The task is to identify which of 12 crystals of space group Cm reaches an effective hole mass of 1.9 mₑ within 0.1 mₑ. Calculations with PBEsol in CP2K treat one candidate at a time. The structures were taken from an earlier relaxation with r2SCAN. For each candidate, the band gap is known from earlier calculations and is given below.

```
candidate       band gap (eV)
ZnCd6Te6Se                0.5
AlGa2In2P5                1.2
CdHg3Pb2Te4Se2            0.5
Cd3HgPb2Te4Se2            0.7
Ta4Nb2O15                 2.7
MgCd6Te6Se                0.6
Si7GeC8                   2.1
CdCu2SiSeS3               0.7
Cd2PbTe2Se                1.0
ZrHfSi2O8                 4.4
ZrHfGe2O8                 3.5
Al2In3As3P2               0.8
```

The choice of candidates is guided by earlier results for crystals of space group Cm, in which a larger band gap mostly coincides with a larger effective hole mass.

First, AlGa2In2P5 is calculated, giving an effective hole mass of 0.2 mₑ. This result is too low, so the next candidate has a larger band gap: Ta4Nb2O15, with 2.7 eV. It gives 1.9 mₑ. This crystal matches the target 1.9 mₑ, so the search stops here after two runs.